## Searching over the share of Te replaced by Se for a wanted density in Li3TlTe3 (Pm-3m)

At which share of Te replaced by Se does the density of Li3TlTe3 (Pm-3m) reach 4.541 g/cm³, within 0.010 g/cm³? Calculations with PET-MAD-S 1.6 in UPET should answer this. The choice is limited to 0, 33.3, 66.7 and 100 %. Settings in between can't be run.

A first run at 0 % comes out at 4.671 g/cm³.
Too high on the first run, at the edge of the range. Only one direction is left to search. With 33.3 %, the result is 4.610 g/cm³.
The linear estimate from the last two runs is about 71 %. The closest available setting is 66.7 %, and it gives 4.544 g/cm³.
Good enough. The search is finished.